# Screening crystals of space group R-3m that contain carbon by density of states near the Fermi level

Among 9 crystals of space group R-3m that contain carbon, we want one with a density of states near the Fermi level of 0.343 states/eV per atom, give or take 0.006 states/eV per atom. The calculations use r2SCAN+rVV10 in VASP and treat one candidate per run. The relaxation of the structures was carried out with PBE, before the calculations reported here.

For every candidate, the mean atomic mass is known beforehand and given below.

```
candidate  mean atomic mass (u)
TiWC2                      63.9
Zr4HfC2N3                  60.9
TiNbC2                     41.2
Ta2SiC                    100.5
Ti2CN                      30.4
TiVC2                      30.7
Hf2SiC                     99.3
ScVC2                      30.0
TiTaC2                     63.2
```

For crystals of space group R-3m that contain carbon, earlier results suggest that the density of states near the Fermi level is mostly higher when the mean atomic mass is higher. The choice of candidates follows this trend.

1. We start with Zr4HfC2N3, which gives 0.231 states/eV per atom.
2. The result is below the target. We move to a crystal with a higher mean atomic mass, Hf2SiC at 99.3 u, and obtain 0.343 states/eV per atom.

Since this matches 0.343 states/eV per atom within the tolerance, the search ends with this crystal.